Question: which pressure gives MgZn2SeS2 (P3m1) a minimum direct gap of 1.972 eV, within 0.010 eV? It is answered by runs with PBEsol in SIESTA 5.4.2. At settings other than 0, 1, 2, 3 and 4 GPa, no runs are possible.

Starting at 0 GPa, the result is 1.924 eV. Result of the first run: too low, at an extreme setting. That leaves the settings on one side only. Next: 1 GPa, which gives 1.978 eV. That result is close enough to the target of 1.972 eV, and the search stops after two runs. Exactly 1.972 eV would lie near 0.89 GPa, interpolated between the runs.